The mean nearest-neighbour distance of HgSe (zinc blende) should come to 2.656 Å, within 0.001 Å. I searched for the biaxial strain in the (001) plane that does this, using PET-OMAD-S in UPET. The calculations can only be done at 0, +1.5, +3 and +4.5 %, so those are the values to pick from.

At +4.5 %, the result was 2.675 Å. The value so far is too high. We know that stretching a crystal usually moves its atoms apart. So I tried +3 % next. It gives 2.668 Å.

A straight line through the last two runs reaches the target at about +0.4 %. The nearest available setting is 0 %. It gave 2.656 Å. This lies within the tolerance of the target. The search took three runs.

Here are all the runs, in the order I made them.

| strain (%) | mean nearest-neighbour distance (Å) |
|---|---|
| 4.5 | 2.675 |
| 3 | 2.668 |
| 0 | 2.656 |